Using r2SCAN in the unnamed code, we search for the pressure at which the change in volume per atom of NiSi2 (fluorite) comes to −5.23 %, allowing a deviation of 0.30 %. The setting must come from the list 5, 10, 15 and 20 GPa, as these are the only values at which a run is possible.

The search opens with a run at 5 GPa. It yields −2.85 %.

An extreme setting starts the search, and its result exceeds the target. This leaves candidates on one side only. Among them, 10 GPa comes next and gives −5.25 %. The result is close enough to the target of −5.23 %, so no further run is needed.